## Screening point defects in crystals that contain lead for a given change in volume per atom

The aim is to find, among 14 point defects in crystals that contain lead, one whose change in volume per atom equals −2.7 % within 0.1 %. Candidates are calculated one at a time with rev-vdW-DF2, using VASP 6.6.1.

Values of distance to the site's neighbours for all candidates, known from earlier calculations, are collected in the table below.

| candidate | crystal structure | defect | mean distance to neighbours (Å) |
|---|---|---|---|
| Sn5PbO6 | P4mm | 10% Bi | 2.243 |
| ZnSnPb2O5 | P3m1 | Cl-doped, cell of 36 atoms | 2.809 |
| PbSe | Cmcm | Sb-doped, cell of 24 atoms | 3.167 |
| Sc2Pb2Se5 | P-3m1 | Cl-doped, cell of 36 atoms | 2.671 |
| Pb2SeS | P4mm | Sb-doped, cell of 32 atoms | 2.942 |
| SnPb3O4 | P4mm | Sb-doped, cell of 32 atoms | 2.123 |
| SnPbTe2 | Amm2 | Al-doped, cell of 24 atoms | 2.827 |
| SnPbO2 | Imma | 25% Al | 1.854 |
| CdPb2I6 | P3m1 | Ag-doped, cell of 36 atoms | 3.014 |
| PbO | P4/nmm | 12.5% Ag | 2.145 |
| TiPbSe2S2 | P3m1 | V-doped, cell of 24 atoms | 2.433 |
| SnPbSeS | P3m1 | Cl-doped, cell of 36 atoms | 3.014 |
| SiPbSe3 | R3m | 14.3% Ga | 2.332 |
| GeSnPbC | R3m | 25% Ga | 2.641 |

Among point defects in crystals that contain lead, a larger distance to the site's neighbours mostly goes with a larger change in volume per atom, according to earlier results. The search uses this trend.

The calculation begins with Ag-doped CdPb2I6 and yields −1.8 %.

This is above the target, so a crystal with a smaller distance to the site's neighbours is next: Al-doped SnPbTe2, with 2.827 Å. It gives −1.2 %.

The result for Al-doped SnPbTe2 moved away from the target, against the rule of thumb, so the distance to the site's neighbours is not the only factor. The search continues. Being above the target, the result calls for a smaller distance to the site's neighbours. The next candidate, GeSnPbC with 25% Ga at 2.641 Å, gives −0.5 %.

The value for GeSnPbC with 25% Ga lies further from the target than expected from the distance to the site's neighbours. This shows that the distance to the site's neighbours is not all that counts. The search proceeds. Since the result exceeds the target, the next candidate has a smaller distance to the site's neighbours. This is Sn5PbO6 with 10% Bi (2.243 Å), which gives −2.7 %.

The search is thus complete after four runs, with this crystal as the result.